The question is which of 8 crystals that contain strontium has an elastic constant C33 of 42.4 GPa, within 10.0 GPa. The elastic constant C33 is calculated for one candidate at a time with rev-vdW-DF2 in CP2K. Earlier calculations provide the volume per atom for all candidates. The table gives them.

| candidate | volume per atom (Å³) |
|---|---|
| Sr2ZnP2 (I4/mmm) | 29.558 |
| SrP2C (R-3m) | 30.545 |
| SrAl2Te4 (I422) | 33.364 |
| Sr2Bi2Se5 (P-3m1) | 30.354 |
| CsSr4 (R-3m) | 60.217 |
| SrAs2C (R-3m) | 34.051 |
| SrZrN2 (R-3m) | 14.726 |
| SrHfN2 (R-3m) | 14.282 |

Earlier results for crystals that contain strontium show a trend. Those with a larger volume per atom mostly have a lower elastic constant C33. This guides the choice of candidate. First, Sr2ZnP2 is calculated. It gives 94.2 GPa. The target is lower. Hence SrAs2C is tried, whose volume per atom is larger at 34.051 Å³. Its value is 48.0 GPa. This result meets the target of 42.4 GPa. The search ends with this crystal.